We want the number of layers at which MoS2 (P6_3/mmc) has a band gap of 1.241 eV, to within 0.040 eV, and we find it with rev-vdW-DF2 calculations in Quantum ESPRESSO. Runs are possible at 1, 2, 3 and 4 layers, and at no other settings.

The first run, at 3 layers, gives 1.077 eV. Since the result falls short and one run says nothing about the direction, we try 2 layers, which gives 1.268 eV. This is close enough to the target of 1.241 eV, and the search stops.